## Selecting among crystals of space group Pm that contain nitrogen by density

For 14 crystals of space group Pm that contain nitrogen, the density is calculated with SevenNet-l3i5 in SevenNet, candidate by candidate, until one reaches 5.2 g/cm³ within 0.3 g/cm³. The known mean atomic mass of the candidates is as follows.

<table>
<tr><th>candidate</th><th>mean atomic mass (u)</th></tr>
<tr><td>Zr4Nb2CN5</td><td>53</td></tr>
<tr><td>Ga3AlN4</td><td>37</td></tr>
<tr><td>Al2Ga2PN3</td><td>33</td></tr>
<tr><td>TaNbCN</td><td>75</td></tr>
<tr><td>Nb2W3C2N3</td><td>80</td></tr>
<tr><td>GaInB2N4</td><td>33</td></tr>
<tr><td>Si3Ge2CN8</td><td>25</td></tr>
<tr><td>Si2Ge3SnN8</td><td>36</td></tr>
<tr><td>Al2Ga3InN6</td><td>38</td></tr>
<tr><td>Sc3In2As3N8</td><td>44</td></tr>
<tr><td>YSc4In3N8</td><td>45</td></tr>
<tr><td>SiGe5N8</td><td>36</td></tr>
<tr><td>Zn3Al2Si3N8</td><td>28</td></tr>
<tr><td>Ta3Al3N8</td><td>53</td></tr>
</table>

Earlier results for crystals of space group Pm that contain nitrogen show that those with a higher mean atomic mass mostly have a higher density. The search uses this to choose the next candidate.

The first candidate is Si2Ge3SnN8, with a density of 4.8 g/cm³. The result lies below the target. Next is Al2Ga3InN6, whose mean atomic mass of 38 u is higher, and the calculation gives 5.3 g/cm³. That is within the tolerance, which ends the search with this crystal.